Matching a target estimated Vickers hardness within crystals of space group Cm

To find a crystal among 13 crystals of space group Cm with an estimated Vickers hardness of 4.21 GPa to within 0.40 GPa, sequential PET-OMAD-S calculations were carried out in UPET. Values of the mean nearest-neighbour distance from earlier calculations were available for all candidates and are given below.

| candidate | mean nearest-neighbour distance (Å) |
|---|---|
| AlGaIn2SbAs3 | 2.5471 |
| B4PN3 | 1.6178 |
| Si9GeC2 | 2.0715 |
| Al5GaInAs6P | 2.4436 |
| AlGa2BN4 | 1.7419 |
| Al2GaSbAs2 | 2.4897 |
| SiGe9Sn2 | 2.4675 |
| In4Sb3P | 2.6900 |
| Al5Ga2As6P | 2.4310 |
| AlGa5As6 | 2.4506 |
| Al2Ga3InN6 | 1.9286 |
| Al3As2P | 2.4051 |
| Si3GeSn2 | 2.4457 |

Previous results on crystals of space group Cm showed the mean nearest-neighbour distance and the estimated Vickers hardness mostly moving in opposite directions, those with a larger mean nearest-neighbour distance having a lower estimated Vickers hardness. This guided the search.

We began with AlGa2BN4, which gave 9.99 GPa. As the result was too high, Al2Ga3InN6 followed, with a larger mean nearest-neighbour distance of 1.9286 Å. It gave 14.11 GPa. The value for Al2Ga3InN6 did not follow the rule of thumb and lay further from the target. The mean nearest-neighbour distance alone thus did not decide the outcome, and the search proceeded. To lower the result, we selected Al3As2P, whose mean nearest-neighbour distance of 2.4051 Å was larger, and obtained 5.68 GPa. A linear estimate from the last two results indicated a mean nearest-neighbour distance of about 2.4882 Å. The nearest remaining candidate, Al2GaSbAs2 (2.4897 Å), yielded 5.18 GPa. From a straight line through the two latest results, the target was expected near a mean nearest-neighbour distance of 2.6538 Å. We therefore calculated In4Sb3P, with 2.6900 Å, and obtained 2.93 GPa. The last two results, joined by a straight line, pointed to a mean nearest-neighbour distance of about 2.5761 Å. Among those left, AlGaIn2SbAs3 was closest at 2.5471 Å, and it gave 4.15 GPa. This value fell within the tolerance, so the crystal was accepted and the search was concluded.